**Finding a crystal with a given mean nearest-neighbour distance among crystals of space group R3m that contain arsenic**

Using r2SCAN in VASP 6.6.1, I calculate the mean nearest-neighbour distance of 11 crystals of space group R3m that contain arsenic one at a time until one reaches 2.144 Å within 0.020 Å.

Below, each candidate is listed with its mean atomic mass, which I already have.

| candidate | mean atomic mass (u) |
|---|---|
| In4CdAs4S | 90 |
| Ga2B3As5 | 55 |
| Al2In5As5P2 | 76 |
| Al3GaSb3As | 74 |
| Ga2In3As5 | 86 |
| In2AsN | 80 |
| GaAsO3 | 39 |
| Al3InBAs5 | 58 |
| Ga4CdAs4S | 72 |
| Al4CdAs4S | 55 |
| GaAlAs2 | 62 |

I choose the next candidate using a trend seen earlier for crystals of space group R3m that contain arsenic: where the mean atomic mass is higher, the mean nearest-neighbour distance is mostly larger as well. My first run is for In2AsN, and the result is 2.324 Å. That is too high, so I take a crystal with a lower mean atomic mass next: Ga4CdAs4S, whose mean atomic mass is 72 u. It gives 2.437 Å. The result for Ga4CdAs4S moved away from the target, against the rule of thumb, so the mean atomic mass is not all that counts. I continue the search. As the result exceeds the target, we turned to a crystal with a lower mean atomic mass, namely Ga2B3As5 (55 u), which yields 2.147 Å. This is the crystal I was looking for, so the search ends here.